Which of 12 crystals that contain aluminium has a density of 5.3 g/cm³, within 0.3 g/cm³? The density is calculated with LDA in Quantum ESPRESSO 7.5, one candidate at a time. The known mean atomic mass of the candidates is as follows.

| candidate | structure | mean atomic mass (u) |
|---|---|---|
| Ti4Al2CN | P-3m1 | 33.9 |
| GaAlP2 | R3m | 39.7 |
| Al3B3P2N4 | Cm | 19.3 |
| Zr4Al2CN | P-3m1 | 55.6 |
| YSc2AlN4 | P2/m | 32.7 |
| TiAl2 | Cmcm | 33.9 |
| ZrAl2PbO6 | P4/mmm | 44.8 |
| AlPt | P2_13 | 111.0 |
| Be2AlRh3 | P-3m1 | 59.0 |
| Hf4Al2CN | P-3m1 | 99.2 |
| AlGaSbAs | R3m | 73.3 |
| Al2GaN3 | P-3m1 | 27.6 |

For crystals that contain aluminium, earlier results indicate that the density is mostly higher where the mean atomic mass is higher. The choice of candidates follows this.

For the first candidate, Zr4Al2CN, the density comes out as 5.7 g/cm³. Being above the target, this calls for a lower mean atomic mass. ZrAl2PbO6, at 44.8 u, gives 7.5 g/cm³. Contrary to the rule of thumb, ZrAl2PbO6 lies further from the target. The mean atomic mass alone does not decide the result, and the search goes on. Being above the target, this calls for a lower mean atomic mass. Al2GaN3, at 27.6 u, gives 5.4 g/cm³. This crystal satisfies the tolerance and is the one looked for, and the search concludes after three runs.